### Search among crystals that contain tin for a target minimum direct gap

The aim is to find, among 11 crystals that contain tin, one with a minimum direct gap of 1.040 eV ± 0.100 eV. Candidates are calculated one by one with vdW-DF-C09 in SIESTA 5.4.2. Before these calculations, all structures had been relaxed with PBEsol. For each candidate, the mean atomic mass is known in advance. The values are:

```
candidate,mean atomic mass (u)
K2SnPbIBr5 (Pmmm),93.1
Sr2HfSnO6 (P4/mmm),56.8
Ba2ZrSnO6 (Fm-3m),58.1
Ca2ZrSnO6 (Fm-3m),38.6
Si6Ge7Sn (C2),56.8
SnPbO3 (cubic perovskite),74.8
Cs2SnPbIBr5 (Pmmm),111.8
HfSnO4 (P-4m2),60.2
SrZrSnPbO6 (I-4),60.1
MgZnSn2O6 (R3),42.3
SnC (P6_3mc),65.4
```

For crystals that contain tin, a higher mean atomic mass mostly goes with a smaller minimum direct gap. The choice of candidate follows this.

The search begins with HfSnO4. The calculated minimum direct gap is 1.945 eV.

This is too high. A crystal with a higher mean atomic mass is next: SnC, with 65.4 u. It gives 1.107 eV.

This crystal matches the target. No further candidates are needed.